The electronic permittivity of crystals of three elements: a screening

We search 11 crystals of three elements for one whose electronic permittivity equals 6.0 within 0.1. Each candidate in turn gets a calculation with r2SCAN in the unnamed code.

Earlier calculations provide the following values of the band gap for the candidates.

| candidate | band gap (eV) |
|---|---|
| MoPb2O5 (C2/m) | 3.1 |
| BaPb3O4 (I4mm) | 2.3 |
| Y2InN3 (P-3m1) | 1.7 |
| SiCN2 (Pmn2_1) | 2.0 |
| ZnBeSe2 (R3m) | 2.9 |
| NaGaS2 (I-42d) | 3.3 |
| Zn4TeS3 (P-43m) | 1.7 |
| ZrHfO4 (P4/mmm) | 3.8 |
| YCuO2 (R-3m) | 2.9 |
| NbAsO4 (P-1) | 2.6 |
| MgBe3Te4 (P-43m) | 2.5 |

Earlier results for crystals of three elements show that those with a larger band gap mostly have a lower electronic permittivity, and this guides the choice of the next candidate.

A first calculation for Y2InN3 yields 8.0. Since the value is too high, we choose ZnBeSe2, with a larger band gap of 2.9 eV. The calculation gives 6.0. With this result, the search has found the crystal it needs.